# A target density among crystals of space group P4/mmm

The search looks among 10 crystals of space group P4/mmm for one with a density of 5.3 g/cm³, within 0.4 g/cm³. Each candidate is calculated in turn with r2SCAN-L in VASP. Each candidate's mean atomic mass is known beforehand, as listed below.

| candidate | mean atomic mass (u) |
|---|---|
| Al3Ni2Rh | 50.2 |
| PtRu | 148.1 |
| ZrNbN2 | 53.0 |
| In2Pd | 112.0 |
| MgCuO2 | 30.0 |
| VGa | 60.3 |
| FeNiPt2 | 126.2 |
| Al3RhIr2 | 94.7 |
| NiPt | 126.9 |
| Ga2Ru | 80.2 |

In crystals of space group P4/mmm, the mean atomic mass and the density mostly rise together, as earlier results show. Those with a higher mean atomic mass thus tend to have a higher density. This guided the search.

First, Al3RhIr2 is tried. It gives a density of 11.7 g/cm³. This is too high. A crystal with a lower mean atomic mass is next. This is MgCuO2, with a mean atomic mass of 30.0 u. It gives 5.4 g/cm³. This is the crystal that was looked for. No further crystals were checked.